The task: find the pressure at which Cs2Pb2I3Cl3 (Pmm2) has a band gap of 1.77 eV, within 0.01 eV. We use PBEsol in SIESTA for each run. The structures used here come from an earlier relaxation with PBE. The calculations can be done at 0, 0.5, 1 and 1.5 GPa. No other settings are available.

The first try is at 1 GPa, and it gives 1.73 eV. That is too low. One run does not tell us which way to go, so we try a second setting, 1.5 GPa. It gives 1.69 eV.

A straight line through the last two runs reaches the target at about 0.50 GPa. The nearest available setting is 0.5 GPa. It gives 1.77 eV. That is within the tolerance, so the search stops here.